For ScAl3 (Cu3Au type), we search for the share of Al replaced by In that gives a mean nearest-neighbour distance of 3.14 Å within 0.01 Å. The calculations use PET-OMAD-S in UPET. Only the settings 0, 33.3, 66.7, 83.3 and 100 % are open to calculation.

At 0 %, the first run yields 2.88 Å. A first result below the target at the outermost setting leaves only one direction open. The search therefore turns to 66.7 % and finds 3.06 Å. Drawing a straight line through the last two results, we expect the target at about 96 %. The nearest setting, 100 %, yields 3.14 Å. This lies within the tolerance of the target, so the search ends.